At which thickness of a film with (110) faces does CdS (zinc blende) attain an electron affinity of 4.165 eV, within a tolerance of 0.020 eV? Calculations with PBE in GPAW with local orbitals are used to answer this. The set of admissible settings is restricted to 6.3, 8.4, 10.5 and 12.6 Å.

The first run, at 12.6 Å, gives 4.553 eV.

With the first run placed at the limit of the range and its value above the target, the choice of direction is fixed. The workflow proceeds to 8.4 Å, for which the result is 4.382 eV.

The change was in the correct direction but insufficient. Continuing to 6.3 Å gives 4.153 eV.

The deviation from 4.165 eV is within the tolerance. The search is therefore complete after three runs.